**Locating the biaxial strain in its plane that gives SnSe2 (single layer) a chosen ionisation energy**

This brief seeks the biaxial strain in its plane that brings the ionisation energy of SnSe2 (single layer) to 6.77 eV within 0.02 eV, using HSE06 in VASP 6.6.1. Structures come from an earlier relaxation with PBEsol. The available settings are limited to 0, +1.5, +3 and +6 %.

A first run at 0 % yields 6.49 eV. Too low at the first, end-of-range setting. That leaves settings on one side only. The next, +1.5 %, gives 6.63 eV. By a linear estimate the target lies at about +3.0 %. The nearest setting is +3 %, and it returns 6.76 eV. The result is close enough to the target, and no further runs are needed.